Finding the strain along a shortest lattice vector under uniaxial stress at which GaIn3Te4 (single layer) reaches a target minimum direct gap

The minimum direct gap of GaIn3Te4 (single layer) should come to 1.577 eV, within 0.010 eV. Calculations in VASP with r2SCAN show at which strain along a shortest lattice vector under uniaxial stress this happens. Runs are possible only at -1.5, -0.75, 0, +0.75 and +1.5 %.

At 0 %, the first result is 1.700 eV. That is too high. One run does not show which way to go, so a second run follows at -0.75 %. It gives 1.763 eV. By a straight line through the two latest runs, the target falls at about +1.46 %. The closest setting, +1.5 %, yields 1.576 eV. This meets the target of 1.577 eV within the tolerance, and the search stops.